The question here is at which thickness of a film with (001) faces the surface energy of ThS2 (Pnma) reaches 0.354 J/m², within 0.020 J/m². We answer it with PBEsol calculations in the unnamed plane-wave code. Runs can only be done at the following settings: 4.3, 8.6, 12.8 and 17.1 Å.

We start at 17.1 Å and get 0.728 J/m². The first run already used the setting at one end of the range, and the result came out too high. That leaves only the settings on one side, so the next run uses 8.6 Å, which gives 0.664 J/m². That moved in the right direction, just not far enough. The next run is at 4.3 Å, with a result of 0.341 J/m². That lands within the tolerance, so we are done after three runs.